On the biaxial strain in the (001) plane at which YSc5N6 (Pmmm) attains a set density

At which biaxial strain in the (001) plane does the density of YSc5N6 (Pmmm) come to 4.58 g/cm³, within 0.01 g/cm³? Calculations with PBEsol, run in VASP, are used to answer this. No settings other than -1.6, -0.8, 0, +0.8 and +1.6 % are available for runs.

First, −1.6 % is tried, giving 4.81 g/cm³. The value so far is too high. Since stretching a crystal usually lowers its density, 0 % was run next. It gave 4.70 g/cm³.

The last two runs, joined by a straight line, point to about +1.75 %. At +1.6 %, the nearest available, 4.58 g/cm³ is obtained. The target of 4.58 g/cm³ is met within the tolerance. The search is complete after three runs.